## Search over pressure for a given mean nearest-neighbour distance of KZnF3 (cubic perovskite)

For KZnF3 (cubic perovskite), the mean nearest-neighbour distance depends on the pressure. Runs with PBE+D3(BJ) in SIESTA find the pressure that gives 2.1327 Å, within 0.0040 Å. Runs are possible only at 0, 3, 6 and 12 GPa.

The first run, at 3 GPa, gives 2.1939 Å. The value is too high. We know that pressure usually brings the atoms closer together. So we move to 6 GPa. The result is 2.1712 Å.

From the last two runs, a straight line puts the target at about 11.1 GPa. At 12 GPa, the closest setting, the run gives 2.1343 Å. The target 2.1327 Å is met within the tolerance. The search ends here.